Finding the right biaxial strain in the (001) plane for a chosen density in Na2Te (antifluorite)

The goal is a density of 3.05 g/cm³ for Na2Te (antifluorite), give or take 0.01 g/cm³. The question is what biaxial strain in the (001) plane gets there. We use WC calculations in SIESTA to find out. Runs were possible at a fixed set of settings only. These were -2.4, -1.6, -0.8 and 0 %.

The first run is at 0 %. It gives 2.99 g/cm³. It is known that stretching a crystal usually lowers its density. With the value too low, the search turns to -0.8 %. The result there is 3.02 g/cm³. A straight line through the last two runs hits the target at about -1.60 %. The nearest available setting is -1.6 %. It gives 3.05 g/cm³. This is close enough to the target of 3.05 g/cm³. The search stops after three runs.